TaNbAsP (Imm2): finding the biaxial strain in the (100) plane for a given density

Task: determine the biaxial strain in the (100) plane for which the density of TaNbAsP (Imm2) equals 9.76 g/cm³ to within 0.01 g/cm³, using PBEsol calculations in VASP. The available settings are -2.4, -1.6, -0.8 and 0 %. Runs cannot be performed anywhere else.

Starting at 0 %, the calculation gives 9.68 g/cm³.

The current result is too low. Given that stretching a crystal usually lowers its density, -1.6 % is the sensible next choice, and it yields 9.86 g/cm³.

A straight line through the last two runs reaches the target at about -0.71 %. The nearest available setting is -0.8 %, which gives 9.77 g/cm³.

That is close enough to the target, so we stop here.